The aim is to find the biaxial strain in the (0001) plane at which the volume per atom of Na2Be3S4 (P-6m2) reaches 20.23 Å³, within 0.06 Å³. Calculations with PBEsol in Quantum ESPRESSO are used to answer this. Runs can be performed at -1.2, 0, +1.2 and +2.4 %, and at no settings in between.

A first calculation at 0 % returns 19.85 Å³.

At this point the result is too low. It is known that stretching a crystal usually gives it more volume. This points the search toward +2.4 %, where the value is 20.60 Å³.

According to a straight line through the previous two runs, the target lies at about +1.2 %. At +1.2 %, the setting closest to this, the calculation gives 20.22 Å³.

This is within the tolerance of the target, so the search ends here.